Which of 11 crystals of four elements has a minimum direct gap of 1.8 eV, to within 0.1 eV? To answer this, candidates are calculated one after another with PBE, using CP2K 2026.2.

The table below records the formation energy of the candidates, taken from earlier calculations.

| candidate | structure | formation energy (eV/atom) |
|---|---|---|
| Y2ScBiO6 | R3 | -2.8699 |
| WMoTeO9 | P2/m | -1.4036 |
| Cs2LiScCl6 | R-3m | -2.1560 |
| MgZnAl4S8 | F-43m | -1.1266 |
| MgCd2WO6 | I4/m | -1.8222 |
| Li2TaVS6 | R3 | -0.8971 |
| VGaSb4Se10 | Cm | -0.2359 |
| ScTaPb2O6 | Pmm2 | -2.4014 |
| Y2VInO7 | Cm | -2.7405 |
| TaPb2SbS6 | C2/m | -0.5033 |
| Sb2As2Te3S3 | C2/m | -0.0680 |

The choice among the candidates draws on earlier results for crystals of four elements, in which those with a higher formation energy mostly have a smaller minimum direct gap.

1. The search started from TaPb2SbS6, for which the calculated minimum direct gap is 0.4 eV.
2. Because the result is too low, a candidate with a lower formation energy followed, namely WMoTeO9 with -1.4036 eV/atom. The calculated value is 1.0 eV.
3. The last two results, taken on a straight line, point to a formation energy of approximately -2.6040 eV/atom. This is best matched among the remaining crystals by Y2VInO7, with -2.7405 eV/atom. The result was 3.1 eV.
4. From a linear estimate through the last two points, a formation energy of about -1.9129 eV/atom is expected to meet the target. MgCd2WO6, with -1.8222 eV/atom, lies closest, and it gave 1.7 eV.

The result matches the target of 1.8 eV, so this is the crystal that was looked for.